Which of the crystals of space group Fmmm has the required maximum zone-centre phonon frequency without LO shift?

Worked exercise: from a list of 16 crystals of space group Fmmm, identify one with a maximum zone-centre phonon frequency without LO shift of 1165.3 cm⁻¹, give or take 10.0 cm⁻¹. The calculations use PET-MAD-S 1.6 in UPET and are done one by one.

For every candidate the mean atomic mass is known beforehand, as listed here.

| candidate | mean atomic mass (u) |
|---|---|
| Ti3W4 | 125.6 |
| Ga2TeS | 74.8 |
| NbMo2 | 94.9 |
| Ti2W5 | 145.0 |
| SiC | 20.0 |
| V2F | 40.3 |
| NbMo4 | 95.3 |
| SiGe | 50.4 |
| TaMo6 | 108.1 |
| CaSbI | 96.2 |
| Ta2Mo | 152.6 |
| Ta2F | 127.0 |
| ReW2 | 184.6 |
| Nb3W2 | 129.3 |
| W2Mo | 154.5 |
| Nb2F | 68.3 |

Among crystals of space group Fmmm, a higher mean atomic mass has mostly gone with a lower maximum zone-centre phonon frequency without LO shift in earlier results, and this guides which candidate to try.

For the first candidate, Ti3W4, we obtain a maximum zone-centre phonon frequency without LO shift of 212.6 cm⁻¹. Since the value is too low, we choose V2F, with a lower mean atomic mass of 40.3 u, and obtain 544.7 cm⁻¹. The target has not been reached, and so the next choice is SiC, with a lower mean atomic mass (20.0 u). This gives 1158.5 cm⁻¹. This is the crystal that meets the target of 1165.3 cm⁻¹, and we stop after three runs.